## Selecting among crystals of space group P4/mmm by mean nearest-neighbour distance

The aim is to find, among 14 crystals of space group P4/mmm, one whose mean nearest-neighbour distance equals 2.655 Å within 0.030 Å. Candidates are calculated one at a time with LDA, using the unnamed plane-wave code.

The mean atomic mass, known beforehand for all candidates, is given in the table below.

```
candidate   mean atomic mass (u)
CuAu                         130
Sr3MgFe2O6                    41
ZnFe2Co4Si                    55
Sr3Fe2CoO6                    44
Mg4Sb2Se                      60
SrCaZr2O6                     41
Mn2FeNi                       56
Y2Ga8Co                       72
Sc2GaCo                       55
Al3Co                         35
ZnCo6GeC2                     52
Li2TaNbO6                     38
Ba2TiRuO6                     52
Fe7CuC2                       48
```

Among crystals of space group P4/mmm, a higher mean atomic mass mostly goes with a larger mean nearest-neighbour distance, according to earlier results. The search uses this trend. We start with Ba2TiRuO6, which gives 2.114 Å. To raise the result, we select CuAu, with a higher mean atomic mass of 130 u. Its value is 2.662 Å. With a result matching 2.655 Å, this crystal is the one sought, identified after two runs.